The search covers 11 single layers, with a target electron affinity of 2.267 eV and a tolerance of 0.100 eV. Calculations are made with LDA in SIESTA, one candidate at a time. All structures had been relaxed with r2SCAN+D3(BJ) before the values were calculated. The band gap of each candidate is known from earlier calculations and is listed below.

```
candidate  band gap (eV)
ZnCdH4O4           2.576
PtSn2S6            1.386
ZrHfS4             1.060
BiSbTe3            0.801
GaS                2.452
Hf4TiSe10          0.145
CuI                2.588
B2AsN              1.198
Pt2Se3S            1.387
Sb2S3              1.168
ZrHfTiS6           0.659
```

Earlier results for single layers show that those with a larger band gap mostly have a smaller electron affinity. This is used to guide the choice of candidates.

1. For Hf4TiSe10, the first candidate, the electron affinity comes out as 5.545 eV.
2. Too high. A larger band gap is chosen next, that of GaS (2.452 eV), which yields 3.738 eV.
3. Since the value is too high, CuI is calculated next for its larger band gap of 2.588 eV. The result is 2.300 eV.

With three runs made in total, this crystal is identified as the one sought.